The aim here is to find the biaxial strain in the (0001) plane for which WSeS (R3m) has a mean nearest-neighbour distance of 2.4595 Å, within 0.0007 Å, using GFN1-xTB calculations in tblite. Runs are limited to -0.75, 0, +0.75 and +1.5 %, and no intermediate settings are available.

We begin at 0 %, which gives 2.4548 Å. So far the value is too low. It is known that stretching a crystal usually moves its atoms apart. The search therefore moves to +0.75 %, which gives 2.4596 Å. With this, the target of 2.4595 Å is met within the tolerance, and the search stops here. Between the runs, the value 2.4595 Å itself would correspond to roughly +0.734 %.